This section seeks the number of layers at which GaSe (P6_3mc) attains an electron affinity of 3.462 eV, to within 0.020 eV, using HSE06@PBE as implemented in GPAW. The geometries were not relaxed anew here, but taken from an earlier relaxation with PBE+D3(BJ). Calculations are available only at 1, 2, 3 and 4 layers, so the answer can be given only in terms of these settings.

Starting at 4 layers, the first run returns 3.798 eV. With the first run at one end of the range producing a value that was too high, only settings lying on one side were left to examine. Of these, 2 layers came next, and the result was 3.660 eV. The direction was right but the step was too small, so the search moves on to 1 layer, where the result is 3.458 eV. No further calculation is required, as this result already lies within the tolerance.